For Si (P6_3/mmc), the thickness of a hydrogen-capped film with (10-10) faces giving an ionisation energy of 4.43 eV within 0.01 eV is located with PBE calculations in CP2K 2026.2. The settings available for runs are limited to 6.6, 10, 13.3 and 16.6 Å.

A first run is made at 10 Å, giving 4.50 eV.
Since the result is too high and one run does not show the direction, 13.3 Å is tried next. The result is 4.43 eV.
This result lies within the tolerance of the target value, so no further runs were made.